### Strain along [001] under uniaxial stress and the minimum direct gap of MgZn2Se3 (Imm2)

Calculations with r2SCAN in GPAW were used to find at which strain along [001] under uniaxial stress the minimum direct gap of MgZn2Se3 (Imm2) came to 2.268 eV, within 0.007 eV. The settings open to the runs were limited to 0, +1.5, +3 and +4.5 %.

A first run was made at 0 %, giving 2.312 eV. The value from the first run, made at the edge of the available settings, was too high. This left settings on one side only. +1.5 % came next and gave 2.272 eV. That value was close enough to 2.268 eV, and the search stopped there, having taken two runs.